### Finding the pressure that gives ReMo (P3m1) the wanted density

The question is at which pressure the density of ReMo (P3m1) reaches 15.147 g/cm³, within 0.040 g/cm³. We answer it with PBE calculations in GPAW. Runs exist for 0, 4, 8 and 16 GPa. Those are the only settings we can pick from.

So first we try 8 GPa. That gives 15.560 g/cm³. The current value is too high. It is known that pressure raises the density. Following that, the next setting is 0 GPa, with a result of 15.147 g/cm³. That meets the target of 15.147 g/cm³ within the tolerance. The search took two runs in total.